Screening sheets that contain tellurium by electron affinity

Among 11 sheets that contain tellurium, one with an electron affinity of 4.93 eV is sought, within 0.04 eV. The candidates are calculated one by one with PBEsol in GPAW 26.7.0. The structures used here come from an earlier relaxation with PBE. The following values of the band gap were calculated earlier. There is one per candidate.

```
candidate,band gap (eV)
GaSb3Te4Se2,0.56
Sb2Te3,0.69
SnBi2Te4,0.68
Sc2Te3,0.60
Sc2Sb2Te3SeS2,0.74
ScBi2SbTe4Se2,0.93
Sc3SbTe6,0.52
GeSb2Te4,0.82
Ge4Te3S,0.91
GeSn2Sb6Te12,0.65
In2TeSe,1.35
```

Candidates are chosen with one trend in mind. In earlier results for sheets that contain tellurium, those with a larger band gap mostly show a smaller electron affinity.

First, GeSb2Te4 is calculated. It gives 4.01 eV.

This is too low. So a crystal with a smaller band gap is next: Sc3SbTe6, with 0.52 eV. It gives 4.94 eV.

The search is complete after two runs. This crystal meets the target.